# Matching a required formation energy within crystals that contain hafnium

The aim is to find which of 8 crystals that contain hafnium has a formation energy of −3.5973 eV/atom, to within 0.1000 eV/atom. The formation energy is calculated for one candidate at a time with AM05 in SIESTA. The candidates and their volume per atom, taken from earlier calculations, are shown below.

| candidate | structure | volume per atom (Å³) |
|---|---|---|
| HfTiV2Se8 | Cmm2 | 21.955 |
| HfSiGe3SnN8 | Pm | 13.410 |
| HfO2 | P2_1/c | 11.380 |
| Hf3C2N | I4/mmm | 11.971 |
| Sr2HfSnO6 | I4/m | 13.523 |
| Sr2HfRuO6 | I4/m | 12.768 |
| HfO2 | P4_2/nmc | 10.939 |
| HfSiO4 | Cmmm | 10.153 |

Among crystals that contain hafnium, a larger volume per atom has mostly gone with a higher formation energy in earlier results. The search uses this to pick the next candidate.

The first calculation, for HfTiV2Se8, gives a formation energy of −0.8157 eV/atom. As the result is too high, the search moves to a smaller volume per atom, choosing Sr2HfSnO6 (13.523 Å³). This gives −2.8845 eV/atom. The last two results, joined by a straight line, reach the target at a volume per atom of approximately 10.618 Å³. The next candidate is therefore HfO2 (P4_2/nmc) (10.939 Å³), giving −3.5645 eV/atom. This is the crystal being sought, so the search ends here.